### Search for a target Debye temperature among crystals of space group Pa-3

This section looks for a Debye temperature of 191 K, to within 20 K, among 12 crystals of space group Pa-3. The Debye temperature of each candidate is computed separately with r2SCAN in VASP.

Values of the mean nearest-neighbour distance for all candidates were available from earlier calculations and are collected below.

```
candidate  mean nearest-neighbour distance (Å)
PdP2                                    2.2480
PtSb2                                   2.6957
PtAs2                                   2.4476
AlSb                                    2.6393
PdAs2                                   2.4537
GeO2                                    1.9209
PtP2                                    2.2522
PdSe2                                   2.4679
SnO2                                    2.0820
SiO2                                    1.8164
PtTe2                                   2.7386
AlAs                                    2.4091
```

For crystals of space group Pa-3, earlier results indicate that the Debye temperature is mostly lower where the mean nearest-neighbour distance is larger. The choice of candidates follows this.

A first calculation for PdP2 gives 540 K. Above the target, the search moves to a larger mean nearest-neighbour distance and takes AlSb (2.6393 Å). This gives 313 K. This lies above the target. With its larger mean nearest-neighbour distance of 2.7386 Å, PtTe2 is calculated next and gives 195 K. This crystal meets the target of 191 K within the tolerance, and the search stops.